This entry finds the biaxial strain in the (001) plane at which the minimum direct gap of SnC (zinc blende) reaches 1.297 eV, within 0.020 eV. Calculations with GLLB-SC in GPAW 26.7.0 supply each value. The crystal structures come from an earlier relaxation with a different method, PBEsol. Runs are possible at -1.5, 0, +1.5 and +3 % only.

At 0 %, the first calculation gives 1.235 eV.

The result lies below the target. A second run at -1.5 % shows the direction and gives 1.290 eV.

This meets the target of 1.297 eV within the tolerance, so no further run follows.